Among 14 crystals that contain cobalt, a crystal with a density of 9.98 g/cm³ within 0.30 g/cm³ is sought. The candidates are calculated one after another with PBE in the unnamed code. Each candidate's mean atomic mass, already known, is given in the table below.

\begin{tabular}{lr}
\hline
candidate & mean atomic mass (u) \\
\hline
Co8CuPd3Rh3Ru (P1) & 79.0 \\
CoPdO2 (R-3m) & 49.3 \\
CoIrSi3 (cubic perovskite) & 67.1 \\
Co2Ru (P-6m2) & 73.0 \\
CoSbH4 (P6/mmm) & 30.8 \\
Co2S (antifluorite) & 50.0 \\
Al4Co (I4/mmm) & 33.4 \\
Al2Co (P6/mmm) & 37.6 \\
Al4Co3Ru (Im-3m) & 48.2 \\
Co4Ge (P6/mmm) & 61.7 \\
CoCl3 (ReO3 type) & 41.3 \\
CoO (WC type) & 37.5 \\
Fe3Co2 (P-6m2) & 57.1 \\
CoRu3Si4 (P4/mmm) & 59.3 \\
\hline
\end{tabular}

Earlier results for crystals that contain cobalt show that those with a higher mean atomic mass mostly have a higher density. This trend was used to guide the choice of candidates.

1. A value of 7.77 g/cm³ is found for the first candidate, CoPdO2.
2. This result is too low, so a crystal with a higher mean atomic mass is taken next: Co4Ge, with a mean atomic mass of 61.7 u. It gives 5.97 g/cm³.
3. The rule of thumb is not borne out by Co4Ge, whose result lies further from the target. Factors other than the mean atomic mass are evidently involved, and further candidates are calculated. To raise the result, a crystal with a higher mean atomic mass is selected: Co8CuPd3Rh3Ru (79.0 u). Its calculation yields 10.27 g/cm³.

This crystal meets the target within the tolerance and is thus the one being looked for.